For SiO2 (P3_221), I searched for the share of Si replaced by Ti that gives a lattice parameter c of 6.26 Å within 0.04 Å, using PBEsol in Quantum ESPRESSO 7.5. There are no runs outside 0, 33.3, 66.7 and 100 %, so intermediate settings cannot be checked.

First run, at 33.3 %: 5.68 Å. Below the target, and one run cannot tell which way to move. At 100 %: 6.27 Å. This meets the target within the tolerance. Total: two runs.